Finding the biaxial strain in the (111) plane that gives ScS (rock salt) a target product of resistivity and mean free path

The question is at which biaxial strain in the (111) plane the product of resistivity and mean free path of ScS (rock salt) reaches 8.453 ×10⁻¹⁶ Ω m², within 0.030 ×10⁻¹⁶ Ω m². This is answered by calculations with PBE in SIESTA. The crystal structures had been relaxed beforehand with PBEsol, a different method from the one used here. Only a fixed set of settings can be used for the runs, namely 0, +1, +2 and +3 %.

At +2 %, a value of 8.853 ×10⁻¹⁶ Ω m² is obtained.
Too high a value is obtained. To find the direction, a further run was made at +1 %, with a result of 8.669 ×10⁻¹⁶ Ω m².
From a straight line through the two most recent results, the target should be met near -0.2 %. The run was made at 0 %, the nearest possible setting, giving 8.433 ×10⁻¹⁶ Ω m².
With this, the tolerance is satisfied and the search was stopped.

The table below lists every run mentioned above, in the sequence in which the runs were made.

| strain (%) | resistivity × mean free path (×10⁻¹⁶ Ω m²) |
|---|---|
| 2 | 8.853 |
| 1 | 8.669 |
| 0 | 8.433 |